The aim is to identify, among 12 crystals of space group Immm, one whose volume per atom equals 29.3 Å³ within 0.5 Å³. Each candidate is calculated separately in VASP using PBE. The table below gives the known mean atomic mass for every candidate.

| candidate | mean atomic mass (u) |
|---|---|
| DyMn6Al6 | 50 |
| Pb3Se2S | 135 |
| Dy6GaCo2 | 129 |
| ZrCrSi2 | 50 |
| Pr2TbFe3Ru8 | 101 |
| Y6InCo2 | 85 |
| ErFe10Mo2 | 71 |
| Nd4Ho8Co5Bi | 133 |
| ZrTa2C3 | 82 |
| Hf2TiSe6 | 98 |
| Ag3BrCl2 | 79 |
| DyNiGe2 | 92 |

The search is guided by earlier results for crystals of space group Immm: in these, a higher mean atomic mass is mostly accompanied by a larger volume per atom.

The search begins with Y6InCo2, for which the calculated volume per atom is 25.4 Å³. With the value too low, Pr2TbFe3Ru8 is chosen next for its higher mean atomic mass of 101 u. The calculation returns 17.3 Å³. For Pr2TbFe3Ru8 the value moved in the wrong direction. This indicates that the mean atomic mass does not fully determine the result, and the search goes on. With the value too low, Pb3Se2S is chosen next for its higher mean atomic mass of 135 u. The calculation returns 29.1 Å³. The result is within the tolerance, and the search ends with this crystal.